Screening crystals of three elements by mean nearest-neighbour distance

We calculate the mean nearest-neighbour distance of 9 crystals of three elements one by one with vdW-DF-cx in SIESTA until one reaches 1.9623 Å within 0.0300 Å. The table below lists the mean atomic mass of each candidate, which is already known.

| candidate | mean atomic mass (u) |
|---|---|
| LiNi2Sn (Heusler) | 61 |
| ZrTiGe2 (R-3m) | 71 |
| Zn2BrN (P3m1) | 56 |
| GeSnPb2 (P-4m2) | 151 |
| SiSnC2 (P-4m2) | 43 |
| ZrHfO4 (I4_1/a) | 56 |
| MgHgS2 (R3m) | 72 |
| Pb4Bi2O (I4/mmm) | 180 |
| GaCuO2 (P6_3/mmc) | 41 |

The choice follows a trend from earlier results for crystals of three elements: where the mean atomic mass is higher, the mean nearest-neighbour distance is mostly larger.

For ZrTiGe2, the first candidate, we get 2.6280 Å. Too high. We therefore turn to GaCuO2, whose mean atomic mass is lower at 41 u, and obtain 1.8962 Å. By linear estimate from the last two results, the target lies near a mean atomic mass of 44 u. The closest remaining candidate, SiSnC2 at 43 u, gives 1.9996 Å. This report ends the search with no match. The results and the search rule narrow the mean atomic mass of the wanted crystal to a range from 41 u to 43 u. The candidates we have not yet tried all lie outside that range. Of the results we have, SiSnC2's 1.9996 Å comes closest.